## A search for a target mean nearest-neighbour distance of Pt (fcc) by adjusting the pressure

Using SevenNet-0 in SevenNet 0.13.0, we search for the pressure that gives Pt (fcc) a mean nearest-neighbour distance of 2.77 Å, within 0.01 Å. At settings other than 0, 5, 10 and 20 GPa, no runs could be done.

We start at 5 GPa, which gives 2.80 Å. Up to this point the value was too high. It is known that pressure usually brings the atoms closer together, so the search moved to 20 GPa and obtained 2.75 Å.

The last two runs give a linear estimate of about 14.0 GPa. The nearest setting to this is 10 GPa, where the result is 2.78 Å. This meets the target within the tolerance, which ended the search.